Finding the pressure that gives Ru (hcp) a chosen lattice parameter a

The question is which pressure brings the lattice parameter a of Ru (hcp) to 2.6974 Å, within 0.0010 Å. Runs with PBE in GPAW 26.7.0 are used to find it. The search is restricted to 0, 2.5, 5, 7.5 and 10 GPa, since runs are possible at these settings alone.

The search begins at 0 GPa, which gives 2.7192 Å. The value obtained so far was too high. It is known that pressure usually shortens the lattice parameters. The next run therefore used 2.5 GPa, on the side this points to. It gave 2.7117 Å.

Following a straight line through the two latest results, the target should lie near 7.3 GPa. The run is made at 7.5 GPa and yields 2.6976 Å. This result lies within the tolerance, so the search ends here.